Search among films with (101) faces that contain sulfur for a specified ionisation energy

We sought, among 10 films with (101) faces that contain sulfur, a crystal with an ionisation energy of 5.439 eV, within 0.090 eV. The ionisation energy was calculated for one candidate at a time with PBEsol in VASP 6.6.1.

Each candidate's mean nearest-neighbour distance is already known from earlier calculations, and the values are tabulated as follows.

| candidate | crystal structure | film | mean nearest-neighbour distance (Å) |
|---|---|---|---|
| TlS(101) | I4/mcm | 7.7 Å | 2.5588 |
| Pt3S2O(101) | – | 9 Å, O at the surface | 2.1550 |
| PtS(101) | P4_2/mmc | 9.0 Å | 2.2609 |
| Hf3S2O4(101) | – | 9 Å, S at the surface | 2.2364 |
| NiS(101) | P4_2/mmc | 8.5 Å | 2.1197 |
| Pt3SeS2(101) | – | 9 Å, Se at the surface | 2.2822 |
| Ti2SO3(101) | – | 10 Å, S at the surface | 1.9028 |
| ZnGa2TeS3(101) | – | 9 Å, Te at the surface | 2.2970 |
| Sc2BiSBrO3(101) | – | 7 Å, S at the surface | 2.1203 |
| Na4SeS(101) | P4/mmm | 3.8 Å | 2.8148 |

Earlier results for films with (101) faces that contain sulfur show that those with a larger mean nearest-neighbour distance mostly have a lower ionisation energy, and this trend was used to guide the choice of candidates.

For Na4SeS(101), taken first, the result is 3.953 eV. The value lies below the target. The next candidate, ZnGa2TeS3(101), has a smaller mean nearest-neighbour distance of 2.2970 Å and yields 5.443 eV. Its value matches the target of 5.439 eV within the tolerance, so this is the crystal being looked for.